The question is which of 12 films with (001) faces that contain arsenic has a work function of 3.8 eV, to within 0.1 eV. We answer it with PBE calculations in VASP 6.6.1, one candidate at a time.

For each candidate, the mean nearest-neighbour distance is known from earlier calculations and appears in the table below.

| candidate | crystal structure | film | mean nearest-neighbour distance (Å) |
|---|---|---|---|
| GaCo2As(001) | P2_1 | 4.7 Å | 2.35 |
| YAs(001) | rock salt | 5.8 Å | 2.87 |
| NiAs2(001) | Pa-3 | 11.6 Å | 2.33 |
| Ni2AsPS2(001) | P2_1 | 11.3 Å | 2.24 |
| LaYAs2(001) | – | 12 Å, La at the surface | 2.91 |
| Cu2As(001) | P4/nmm | 5.9 Å | 2.59 |
| Lu2BiAs(001) | – | 12 Å, As at the surface | 2.90 |
| WSiAs(001) | – | 8 Å, As at the surface | 2.64 |
| In5Bi2As3(001) | – | 14 Å, Bi at the surface | 2.86 |
| BaNi2As2(001) | C2/m | 11.8 Å | 2.52 |
| PdAs2(001) | Pa-3 | 9.1 Å | 2.47 |
| In5As3P2(001) | – | 14 Å, P at the surface | 2.77 |

For films with (001) faces that contain arsenic, earlier results link a larger mean nearest-neighbour distance to a smaller work function in most cases, which directs the search. The search begins with In5As3P2(001), which yields 4.5 eV. Being above the target, this points to a crystal with a larger mean nearest-neighbour distance, and LaYAs2(001), at 2.91 Å, yields 3.3 eV. The last two results place the target at a mean nearest-neighbour distance of about 2.85 Å on a straight line. Nearest among the remaining crystals is In5Bi2As3(001) (2.86 Å), which gave 4.4 eV. A linear estimate from the last two points suggests a mean nearest-neighbour distance near 2.89 Å. The closest remaining candidate is Lu2BiAs(001), at 2.90 Å, giving 3.7 eV. With this result, the search finds the crystal that matches the target of 3.8 eV.